Calculations with PBEsol, run in GPAW 26.7.0, were set up to find the biaxial strain in the (100) plane at which the density of BaCa2Ti3O9 (Cmmm) reached 4.70 g/cm³, give or take 0.01 g/cm³. Only a fixed set of settings was available for the simulations: 0, +0.5, +1 and +1.5 %.

The first run, at 0 %, gave 4.74 g/cm³. With the current value too high, the search drew on a basic fact: stretching a crystal usually lowers its density. Following it, the next run was made at +1 % and gave 4.67 g/cm³. A straight line through the last two runs reached the target at about +0.57 %. The nearest available setting was +0.5 %, which gave 4.70 g/cm³. This result fell within the tolerance, so no further runs were needed. In all, the search took three runs.